We search for the biaxial strain in the plane normal to [001] at which the volume per atom of Zr (hcp) reaches 23.96 Å³ within 0.03 Å³, using PBE calculations in the unnamed code. The available settings are limited to -0.4, 0, +0.56, +1.74, +1.95 and +3.09 %.

At 0 %, the first calculation yields 23.39 Å³.

The current value is too low. Since stretching a crystal usually gives it more volume, the next run uses +1.95 % and gives 23.95 Å³.

This value is within the tolerance, which ends the search.